## A target maximum zone-centre phonon frequency without LO shift among crystals that contain zinc

Among 12 crystals that contain zinc, we looked for one with a maximum zone-centre phonon frequency without LO shift of 503 cm⁻¹, allowing 20 cm⁻¹, and evaluated the candidates one by one with MACE-MPA-0+D3(BJ) in MACE 0.3.16.

The table below lists the bulk modulus of each candidate, as known from earlier calculations.

| candidate | bulk modulus (GPa) |
|---|---|
| ZnSn3O4 (Amm2) | 39 |
| Zn2TeSe (P3m1) | 54 |
| Mg3ZnSi4As8 (P1) | 70 |
| Mg4ZnO5 (I4/mmm) | 163 |
| ZnCS3 (R-3c) | 69 |
| MgZnCd2O4 (P3m1) | 102 |
| MgZnCdO3 (Cm) | 110 |
| MgZnAl4O8 (F-43m) | 204 |
| MgZn2CdO4 (R3m) | 117 |
| ZnCdPbO4 (Pmma) | 122 |
| Zn2PbI6 (R3m) | 18 |
| Sr3ZnO4 (Pm-3m) | 99 |

Earlier results for crystals that contain zinc show that those with a higher bulk modulus mostly have a higher maximum zone-centre phonon frequency without LO shift, which guides the choice among these candidates. The first candidate is Mg4ZnO5, whose maximum zone-centre phonon frequency without LO shift comes out as 577 cm⁻¹. The value is above the target, and the next candidate therefore has a lower bulk modulus. For ZnCdPbO4, with 122 GPa, the result is 563 cm⁻¹. Since the result is too high, we chose MgZnCdO3, whose bulk modulus is lower at 110 GPa, and obtained 522 cm⁻¹. This is within the tolerance, so the crystal sought has been found after three runs.